### Volume per atom of Mo5SiB2 (I4/mcm) as a function of pressure

Question: at which pressure does the volume per atom of Mo5SiB2 (I4/mcm) reach 11.65 Å³, within 0.04 Å³? The answer is obtained from PBEsol calculations in GPAW. Calculations are available only at 0, 5, 10, 15 and 20 GPa.

An initial calculation at 0 GPa gives 12.39 Å³.
The result is too high. The next setting, 10 GPa, was taken on the side indicated by the fact that pressure lowers the volume per atom. It gave 11.99 Å³.
A straight line through the last two runs reaches the target at about 18.5 GPa. The nearest available setting is 20 GPa, which gives 11.66 Å³.
This meets the target within the tolerance. No further runs were made.

The following table lists all runs, ordered by time of execution.

```
pressure (GPa)  volume per atom (Å³)
0                              12.39
10                             11.99
20                             11.66
```